Here we search 9 crystals of three elements for a maximum zone-centre phonon frequency without LO shift of 375.09 cm⁻¹, allowing 20.00 cm⁻¹. The calculations use SevenNet-l3i5 in SevenNet and treat one candidate at a time. The following table shows the mean atomic mass for all candidates, taken as known.

| candidate | structure | mean atomic mass (u) |
|---|---|---|
| MgZnF4 | P-42_1m | 27.61 |
| ScAl3O6 | Pm | 22.19 |
| CsBiF4 | R-3m | 69.65 |
| Co2NiPt | Amm2 | 92.91 |
| Sc2ZnO4 | spinel | 31.33 |
| Zn2Cd3S5 | I4/mmm | 62.83 |
| Ge2SnO6 | C2 | 40.00 |
| LaSiGe | I-4m2 | 79.88 |
| MnFe2Ni9 | P4/mmm | 57.91 |

For crystals of three elements, earlier results suggest a simple trend: the mean atomic mass and the maximum zone-centre phonon frequency without LO shift tend to move in opposite directions, so a higher mean atomic mass mostly means a lower maximum zone-centre phonon frequency without LO shift. We let this trend guide the search.

The calculation for Co2NiPt comes first and gives 259.89 cm⁻¹. The result is below the target. We therefore choose a candidate with a lower mean atomic mass, namely CsBiF4 at 69.65 u, and obtain 421.57 cm⁻¹. The last two results give a linear estimate. The target should lie at a mean atomic mass of about 76.34 u. Among those left, LaSiGe is closest at 79.88 u. It yields 334.35 cm⁻¹. So the search ends without a match. Taking the results so far together with the rule that guided the search, the crystal we want should have a mean atomic mass between 69.65 u and 79.88 u, yet none of the candidates we have not tried falls in that range. The closest we came was LaSiGe, at 334.35 cm⁻¹.